### Lattice parameter a of ZnGeO2 (C2/m) as a function of pressure

For ZnGeO2 (C2/m), the lattice parameter a is to be brought to 4.421 Å within 0.004 Å by choosing the pressure. Runs use optB88-vdW in CP2K 2026.2. The available settings are 0, 1.5, 3, 4.5 and 6 GPa, and no others.

Starting at 0 GPa, the value comes out at 4.489 Å.

3 GPa is tried next because the value so far is too high and pressure usually shortens the lattice parameters. The result is 4.441 Å.

Drawing a straight line through the last two results puts the target near 4.2 GPa. At 4.5 GPa, the nearest available, the value is 4.421 Å.

This lies close enough to the target of 4.421 Å, and the search stops after three runs.

All runs described above, in the order they were made:

```
pressure (GPa)  a (Å)
0               4.489
3               4.441
4.5             4.421
```